**Selection of a crystal from films that contain manganese by its net spin moment per atom**

Among 12 films that contain manganese, a crystal with a net spin moment per atom of 2.41 μB, within 0.07 μB, is sought. Calculations with LDA in CP2K are carried out for one candidate after another. All calculations were performed on structures previously relaxed with PBE. Listed below, for each candidate, is the density of states near the Fermi level as obtained in earlier calculations.

```
candidate,crystal structure,film,DOS within 0.2 eV of the Fermi level (states/eV per atom)
MnNiGe(11-20),P6_3/mmc,6.1 Å,0.88
MnP(001),Pnma,5.9 Å,0.86
Mn2Al5(100),P4/mbm,13.2 Å,0.55
Mn3Sn(0001),P6_3/mmc,4.3 Å,1.17
CaMnBi2(100),P4/nmm,4.6 Å,0.73
MnNi2Ge(110),Heusler,8.2 Å,0.65
MnSn2Te6(001),–,"8 Å, Sn at the surface",0.51
CaMnSi(100),P4/nmm,9.8 Å,0.83
MnSi(001),P2_13,6.8 Å,0.65
MnNi3(111),Cu3Au type,6.2 Å,1.24
Mn2FeSn(100),Ama2,4.3 Å,1.07
MnTe2(001),–,"8 Å, Mn at the surface",0.42
```

For films that contain manganese, earlier results indicate that the density of states near the Fermi level and the net spin moment per atom mostly rise together. Candidates were therefore chosen on this basis.

The first candidate is MnNi2Ge(110), and its net spin moment per atom comes out as 1.10 μB. With the result too low, Mn3Sn(0001) is taken next, as its density of states near the Fermi level of 1.17 states/eV per atom is higher. It gives 2.62 μB. A straight line through the last two results puts the target at a density of states near the Fermi level of about 1.10 states/eV per atom. Of the remaining candidates, Mn2FeSn(100) comes closest with 1.07 states/eV per atom, and it gives 2.41 μB. The target of 2.41 μB is matched within the tolerance by this crystal, and the search was closed after three runs.